Here we search for the biaxial strain in the (001) plane that gives Sc3InN4 (Pm-3m) a band gap of 0.271 eV, to within 0.010 eV. The calculations are done with LDA (VWN), using FLEUR MaX-R8.1. The atomic positions and cell shapes come from an earlier relaxation with PBE. Only the following settings are open to us for calculations: -2.4, -1.6, -0.8 and 0 %. Any answer must come from one of these.

As a starting point we choose 0 %, and the calculation gives 0.411 eV. A value that is too high at an extreme setting narrows the search a good deal: only the settings on one side are left. Following this, we move on to -0.8 %. The calculation gives 0.342 eV.

A straight line through the last two runs reaches the target at about -1.62 %. The nearest setting available is -1.6 %, and it gives 0.270 eV. That result lies within the tolerance, and we can stop here. The search took three runs.